Calculations with PBE in VASP 6.6.1 were run to find the share of Sb replaced by As that brought the volume per atom of Al4BiSb3 (P-4m2) to 26.412 Å³ within 0.300 Å³. No runs could be made outside the settings 0, 33.3, 50, 83.3 and 100 %.

The first run, at 50 %, gave 28.231 Å³. The first value was above the target. A probe at 83.3 % was made next and yielded 26.511 Å³. This satisfied the target value, 26.412 Å³, within the tolerance. The search was stopped after two runs.